We search 12 films with (110) faces that contain tellurium for an ionisation energy of 4.018 eV, within 0.060 eV. Each candidate needs its own calculation. These use PBEsol in VASP 6.6.1. The mean nearest-neighbour distance of each candidate was calculated earlier. The next table gives these values.

```
candidate,crystal structure,film,mean nearest-neighbour distance (Å)
SnPbTe2(110),–,"10 Å, Sn at the surface",3.0878
BeTe(110),zinc blende,11.9 Å,2.3974
ZnCdTe2(110),I-42d,6.7 Å,2.6309
HgTe(110),zinc blende,9.2 Å,2.7639
MgTe(110),rock salt,16.7 Å,2.8544
Pb2TeSe(110),P4mm,6.3 Å,2.8931
TiRuTe(110),half-Heusler,6.4 Å,2.5308
Zr3Sn3Te2S10(110),–,"8 Å, Te at the surface",2.4793
Cd3TeSe2(110),Cmc2_1,13.0 Å,2.6294
MgCdTe2(110),I-42d,9.1 Å,2.7534
Pb3TeSe2(110),P2/m,11.4 Å,2.9178
BaTe(110),rock salt,9.8 Å,3.3628
```

We know something about films with (110) faces that contain tellurium from earlier results. When their mean nearest-neighbour distance rises, their ionisation energy mostly falls. So a candidate with a larger mean nearest-neighbour distance likely has a lower ionisation energy. First comes Zr3Sn3Te2S10(110). The calculated ionisation energy is 5.632 eV. The result is above the target. The next candidate should have a larger mean nearest-neighbour distance. We take SnPbTe2(110), whose mean nearest-neighbour distance is 3.0878 Å. It gives 4.092 eV. Too high. We move to a larger mean nearest-neighbour distance and choose BaTe(110) (3.3628 Å). The result is 4.045 eV. This crystal meets the tolerance. The search ends after three runs.